Which strain along [1-100] under uniaxial stress brings the electronic permittivity of Ga2O3 (R-3c) to 4.471, give or take 0.005? The calculations below, done with PBEsol in the unnamed code, settle it. The available runs are at 0, +1.5, +3 and +4.5 %, and computing at any other setting was not possible.

Starting at 0 %, the result is 4.439. With the first run at the end of the range already too low, the search could only move one way. Running +1.5 % gave 4.470. That is within tolerance of the target, so the search stops here.